The question is which of 11 films with (110) faces has an electron affinity of 4.38 eV, within 0.08 eV. I calculated the electron affinity for one candidate at a time, with PW91 in VASP 6.6.1. Before these calculations, the structures were relaxed with PBEsol.

Each candidate's band gap is known from earlier calculations, as follows:

| candidate | crystal structure | film | band gap (eV) |
|---|---|---|---|
| CuBr(110) | zinc blende | 15.8 Å | 0.9 |
| ZnCdTe2(110) | I-42d | 6.7 Å | 1.6 |
| Al5Ga2N7(110) | – | 11 Å, Ga at the surface | 2.4 |
| SrTe(110) | rock salt | 4.7 Å | 2.3 |
| AlN(110) | – | 11 Å, Al at the surface | 2.6 |
| MgS(110) | rock salt | 9.2 Å | 1.5 |
| ZnTe(110) | zinc blende | 19.3 Å | 1.6 |
| Sc2Al5N7(110) | – | 11 Å, Sc at the surface | 1.6 |
| Si3GeC2(110) | C222_1 | 13.6 Å | 0.6 |
| InAlN2(110) | I-42d | 10.0 Å | 1.0 |
| InAs(110) | zinc blende | 15.1 Å | 0.5 |

Among films with (110) faces, a larger band gap mostly goes with a smaller electron affinity. That is what earlier results show. It guided my choice here. I started with AlN(110), which gives 3.03 eV. That is too low. So the next candidate has a smaller band gap: MgS(110), at 1.5 eV. It gives 3.50 eV. The value is too low. Next came CuBr(110), with a smaller band gap of 0.9 eV. That gives 4.20 eV. From the last two runs, a linear estimate gives a band gap of roughly 0.7 eV. Si3GeC2(110) has 0.6 eV, the nearest of those left. The result is 4.19 eV. The rule of thumb doesn't hold for Si3GeC2(110). Its result moved away from the target, so band gap is not the whole story. Since the value is below the target, InAs(110) is chosen for its smaller band gap of 0.5 eV. Its result is 4.38 eV. That matches the target of 4.38 eV. The search ends with this crystal, after five runs.